At which biaxial strain in the (001) plane does Zn3Hg2Te5 (I-4m2) have a mean nearest-neighbour distance of 2.679 Å, within 0.002 Å? Calculations with PBEsol in VASP provide the answer. Runs exist for -3, -1.5, 0, +1.5 and +3 % and for no other settings, so the question has to be answered on this grid.

Our first run is at 0 %. It gives 2.690 Å. As stretching a crystal usually moves its atoms apart, and the present value is too high, the search moves towards -1.5 %. With this setting we obtain 2.679 Å. This result is close enough to the target of 2.679 Å, and the search stops after two runs.